I search for the share of O replaced by Se that gives GeO2 (P3_121) a maximum gap near the Fermi level of 1.94 eV, within 0.04 eV. The runs use WC in SIESTA. These values use structures that I first relax with HSE06. I can run the calculations at 0, 2.08, 4.17 and 16.67 % and at no other settings.

I start at 4.17 % and get 1.87 eV. That falls short of the target, but one run alone does not show which way to go. At 2.08 % I get 1.96 eV. That result is close enough to 1.94 eV, and the search ends after two runs.